Finding the biaxial strain in the (0001) plane at which Hf5CN4 (R-3m) reaches a target in-plane stress

For Hf5CN4 (R-3m), the biaxial strain in the (0001) plane is sought at which the in-plane stress equals 4.1 GPa to within 0.8 GPa. The runs use LDA in VASP. Calculations can be done at -1.5, -0.75, +0.75 and +1.5 % and at no other setting.

A first calculation at +1.5 % yields 7.9 GPa. It is known that more stretching needs more tensile stress. With the current value too high, the search continues at -0.75 %, which yields -4.0 GPa. A straight line through the last two runs reaches the target at about +0.78 %. The nearest setting available is +0.75 %, which gives 4.0 GPa. The result lies close enough to 4.1 GPa, so the search stops after three runs.

The following table gives each of these runs in order of execution.

```json
[
  {"strain (%)": 1.5, "in-plane stress (GPa)": 7.9},
  {"strain (%)": -0.75, "in-plane stress (GPa)": -4.0},
  {"strain (%)": 0.75, "in-plane stress (GPa)": 4.0}
]
```